**Matching a required minimum direct gap within a set of crystals of four elements**

Among 15 crystals of four elements, a crystal with a minimum direct gap of 1.178 eV, within 0.200 eV, was sought. Candidates were calculated one after another using r2SCAN in GPAW 26.7.0.

Values of formation energy for each candidate, taken from earlier calculations, were as follows.

| candidate | structure | formation energy (eV/atom) |
|---|---|---|
| SiGeSnO6 | P2 | −1.98 |
| SrAl2B2Se7 | R32 | −0.75 |
| CsRbZrF6 | P-3m1 | −3.69 |
| Cd6TeSeS4 | P3m1 | −0.74 |
| BeIn2P2S | P-6m2 | −0.17 |
| Hf2SiGeO8 | Imm2 | −2.89 |
| Ag4SiGeS6 | P1 | −0.39 |
| Be2Hg2SeS3 | P3m1 | −0.55 |
| AlGaIn2Sb4 | P-4m2 | −0.24 |
| LaYAl2O6 | R3 | −3.32 |
| Al6SbAs3P2 | Cm | −0.58 |
| BaMgCl2F2 | Cm | −3.24 |
| Ca2GaCuTe4 | I-42m | −0.89 |
| Ca2TiSnO6 | Fm-3m | −2.85 |
| Al2InAs2P | Imm2 | −0.56 |

Among crystals of four elements, a higher formation energy had mostly gone with a smaller minimum direct gap in earlier results, and the choice was guided by this. AlGaIn2Sb4 was calculated first and gave 0.498 eV. The result was below the target, so the next candidate had a lower formation energy. This was Al6SbAs3P2 (−0.58 eV/atom), which gave 1.930 eV. The last two results, joined by a straight line, suggested a formation energy of about −0.40 eV/atom. The next run was therefore for Ag4SiGeS6, at −0.39 eV/atom, and gave 1.256 eV. Its result lay close enough to the target of 1.178 eV, so this was the crystal that was looked for.